### Searching crystals of four elements for a wanted formation energy

Among 11 crystals of four elements, I'm looking for one whose formation energy comes to -0.3251 eV/atom, within 0.0800 eV/atom. Method: LDA in SIESTA, one candidate per run. We already have the volume per atom for all candidates from earlier calculations:

```
candidate	volume per atom (Å³)
Na3TaNb2O9 (Amm2)	12.06
CdAu2SiTe4 (I-42m)	29.53
Al2Ga2InAs5 (Cm)	23.55
Hf2VWC4 (C2/m)	10.58
InCdAsTe (R3m)	30.03
Sc4AlInN6 (Cm)	10.75
MgScS2I (I-4m2)	25.49
ZrHgSeO2 (P4/mmm)	17.73
AlIn3As2N2 (C2)	19.01
MgHgTeSe (Pmm2)	30.30
Ag4SnSe2S2 (P-42_1m)	21.79
```

Among crystals of four elements, a larger volume per atom has mostly gone with a higher formation energy in earlier results, so the search uses that as a guide.

Starting with Ag4SnSe2S2, the calculated formation energy is -0.0372 eV/atom.

That's too high, so next is a crystal with a smaller volume per atom: AlIn3As2N2, at 19.01 Å³. It gives -0.3997 eV/atom.

This result fits, so this crystal is the answer and the search ends.